Pressure as a control parameter for the mean nearest-neighbour distance of Ta3AlCo8 (C2/m)

The pressure at which the mean nearest-neighbour distance of Ta3AlCo8 (C2/m) equals 2.477 Å within 0.001 Å is sought. Calculations are carried out with PET-OMat-S in UPET. No setting other than 0, 1.5, 3 and 4.5 GPa can be used in a run.

A first calculation at 1.5 GPa yields 2.482 Å. Because pressure usually brings the atoms closer together and the current value is too high, 3 GPa is chosen for the next run. It yields 2.477 Å. With this result inside the tolerance, the search is complete after two runs.